The task is to find the biaxial strain in the (001) plane at which BaTe (rock salt) has an in-plane stress of −0.75 GPa, to within 0.20 GPa. I use r2SCAN in VASP 6.6.1 for the runs. Calculations can be run at -2, -1, +1 and +2 %, but not at values in between or beyond these.

At +1 %, the first calculation yields 0.75 GPa.
At this point the result was too high. It is known that more stretching needs more tensile stress, so the next run used −1 % and gave −0.85 GPa.
This result is close enough to the target of −0.75 GPa, and I end the search after two runs.